Search among crystals of space group C2/m for a specified effective hole mass

The task is to find, among 8 crystals of space group C2/m, one whose effective hole mass equals 0.60 mₑ within 0.04 mₑ. Each candidate is calculated in turn with GPAW 26.7.0 at the PBE+D3(BJ) level.

Earlier calculations have given the minimum direct gap for every candidate. These values are collected below.

| candidate | minimum direct gap (eV) |
|---|---|
| Hf3Se2S4 | 0.8 |
| ZrHf2TiS8 | 0.3 |
| CdSbS3 | 1.2 |
| ZrSn2S6 | 0.8 |
| WTeS | 1.1 |
| W2TeSe3 | 1.1 |
| YCl3 | 4.6 |
| Zn3Bi2S2Cl8 | 2.8 |

Earlier results for crystals of space group C2/m show that a larger minimum direct gap mostly goes with a larger effective hole mass. This is used to guide the choice of candidates. Starting with Hf3Se2S4, the result is 0.30 mₑ. The value falls short of the target. Next, CdSbS3 is chosen for its larger minimum direct gap (1.2 eV), and 0.60 mₑ is obtained. The crystal looked for is thus identified, its result matching the target of 0.60 mₑ.